Using Quantum ESPRESSO 7.5 with PBEsol, candidates among 13 titanium vacancies are calculated one by one until one has a defect formation energy of 14.2 eV, within 0.5 eV.

Each candidate already has a calculated outward shift of the neighbours. These are:

```
candidate	crystal structure	defect	mean outward shift of neighbours (Å)
Ti2SiGe	Pmmm	Ti vacancy (site 2 of 2), cell of 31 atoms	-0.06
BaTiO3	cubic perovskite	Ti vacancy, cell of 34 atoms	0.21
Ti2CN	R-3m	Ti vacancy, cell of 27 atoms	0.07
MgTi2O4	spinel	Ti vacancy, cell of 27 atoms	0.16
BaSrTi2O6	Cm	Ti vacancy (site 1 of 2), cell of 29 atoms	0.13
Ti4Pt4SiGe3	Amm2	Ti vacancy (site 1 of 3), cell of 23 atoms	-0.02
Ti2Nb2CN3	Cmmm	Ti vacancy, cell of 31 atoms	0.05
Ti3NbSi4	Pmmm	Ti vacancy (site 3 of 3), −1.2% biaxial strain in the (001) plane, cell of 31 atoms	-0.07
HfTiVN3	P3m1	Ti vacancy, cell of 23 atoms	0.06
Ti5C2N3	C2/m	Ti vacancy (site 1 of 3), cell of 29 atoms	0.07
Ti2O	CdI2 type	Ti vacancy, cell of 26 atoms	0.07
Ti3Al5	Pmmm	Ti vacancy (next to 10 Al and 2 Ti), cell of 31 atoms	-0.03
TiC	P6_3/mmc	Ti vacancy, cell of 31 atoms	0.09
```

Guide for the choice: in earlier results for titanium vacancies, outward shift of the neighbours and defect formation energy mostly rise together. For the Ti vacancy in Ti2SiGe, taken first, the defect formation energy is 1.9 eV. The result is below target. Next comes the Ti vacancy in MgTi2O4, whose outward shift of the neighbours is larger at 0.16 Å, and it gives 1.9 eV. The result lies below the target. The next candidate therefore has a larger outward shift of the neighbours: the Ti vacancy in BaTiO3, at 0.21 Å, which gives 14.4 eV. It meets the target of 14.2 eV. This is the crystal sought.